The target is a formation energy of −0.51 eV/atom, with a tolerance of 0.07 eV/atom, among 16 crystals of space group Fm-3m that contain lead. Each candidate is calculated in turn with r2SCAN in VASP. The mean atomic mass is already known for every candidate and is listed below.

```
candidate   mean atomic mass (u)
Rb2PbCl6                    65.6
Na2CuPbBr6                  79.6
Sr2CrPbO6                   53.0
SrSn2PbO6                   62.8
BaSrPb6                    183.5
CaPbF6                      45.2
Ba2FePbO6                   63.4
HgPb2TeO6                   83.9
Cs2SnPbCl6                  80.4
ZrRuPb2O6                   70.3
RuPb2BiO6                   82.0
Ba2TiPbO6                   62.6
Cs2CuPbBr6                 101.6
Rb2PbClF6                   52.8
Sr2SnPbO6                   59.7
K2CuPbI6                   111.0
```

Guided by earlier results for crystals of space group Fm-3m that contain lead, the search assumes that a higher mean atomic mass mostly means a higher formation energy.

For Cs2CuPbBr6, the first candidate, the result is −1.40 eV/atom.

The result falls short of the target. Moving to a higher mean atomic mass, the next candidate is K2CuPbI6 (111.0 u), which gives −1.00 eV/atom.

That is too low, so a crystal with a higher mean atomic mass comes next: BaSrPb6, with 183.5 u. It gives −0.46 eV/atom.

Here the search is complete. This is the crystal that matches −0.51 eV/atom.